Finding the biaxial strain in the (001) plane that gives Nb2AlCu (Pmmm) a chosen mean nearest-neighbour distance

For Nb2AlCu (Pmmm), a mean nearest-neighbour distance of 2.702 Å is targeted, with a tolerance of 0.002 Å. The biaxial strain in the (001) plane is varied, and each setting is calculated with PBEsol in VASP. The calculations are available only at the following settings: -0.5, 0, +0.5 and +1 %.

The search begins at 0 %, which gives 2.715 Å. Since the value is too high and one run gives no direction, the next run is at −0.5 %. It yields 2.727 Å. Drawing a straight line through the last two points places the target near +0.54 %. At +0.5 %, the nearest setting, the result is 2.703 Å. The target was 2.702 Å, and this result lies within the tolerance. The search therefore ends.